On the biaxial strain in the (11-20) plane required for a given band gap in BaSrO2 (R-3m)

Using SIESTA and AM05, a series of runs was performed on BaSrO2 (R-3m) to locate the biaxial strain in the (11-20) plane at which its band gap equals 2.430 eV within 0.010 eV. The setting may take the values -3.6, -2.4, -1.2 and 0 % and no others.

The value obtained at -3.6 %, the starting point, is 2.303 eV. The value from the first run, taken at an end of the range, was too low. Since the search cannot go further in that direction, it proceeds to -1.2 %, where the value is 2.514 eV. A straight line through the last two runs reaches the target at about -2.2 %. The nearest available setting, -2.4 %, gives 2.423 eV. The tolerance is satisfied with this run, which concludes the search after three runs.